## Searching among crystals of two elements for a given band gap

Which of 10 crystals of two elements reaches a band gap of 5.25 eV, within 0.20 eV? To answer this, the band gap is calculated with G0W0@r2SCAN in VASP, one candidate after another. Structural relaxation had been performed earlier with r2SCAN, and the resulting crystal structures were used as they were. For all candidates the mean atomic mass is known in advance, as the following table shows.

```
candidate    structure  mean atomic mass (u)
AlSe              Pnnm                    53
BP            wurtzite                    21
MgSe       zinc blende                    52
CaO          rock salt                    28
CaF2          fluorite                    26
InP           P4_2/mnm                    73
BiO2              C2/c                    80
TiO2             Fd-3m                    27
MgO          rock salt                    20
SrO          rock salt                    52
```

The choice of candidates is guided by earlier results for crystals of two elements, in which the band gap is mostly smaller where the mean atomic mass is higher.

1. Starting with CaO, the calculation gives a band gap of 6.18 eV.
2. The result is too high, so a candidate with a higher mean atomic mass is needed, and SrO, at 52 u, gives 5.18 eV.

It follows that this is the crystal being looked for, found after two runs.